Crystals that contain lanthanum: finding a match for a target formation energy

Here we have 9 crystals that contain lanthanum, and we want the one whose formation energy is −0.78 eV/atom, within 0.10 eV/atom. We'll compute formation energy candidate by candidate with revPBE in GPAW 26.7.0.

The table below collects the volume per atom of the candidates, as found in earlier calculations.

```
candidate  structure  volume per atom (Å³)
LaYO3           P3m1                15.541
LaAl3Ni         I4mm                19.786
LaYAl2O6         R32                11.046
LaAl3Au         I4mm                21.461
BaLaPbPO6      F-43m                14.262
Ba2LaPO6       Fm-3m                14.548
LaPb2PO6       Fm-3m                13.970
LaAl3Cu         I4mm                20.181
LaPt5         P6/mmm                19.294
```

In crystals that contain lanthanum, the trend from earlier results is that the formation energy is mostly higher where the volume per atom is larger. We'll let that guide the choice.

1. We start with LaAl3Au, and its formation energy comes out at −0.66 eV/atom.
2. The value being too high, the search turns to LaAl3Cu, which has a smaller volume per atom (20.181 Å³). Its calculated value is −0.48 eV/atom.
3. So LaAl3Cu took us further from the target, even though volume per atom said otherwise. Volume per atom is only a rough guide, and the search continues. Since the result is above the target, we pick LaPt5 with its smaller volume per atom of 19.294 Å³. That gives −0.75 eV/atom.

That matches the target of −0.78 eV/atom within the tolerance, so this crystal is the one we wanted.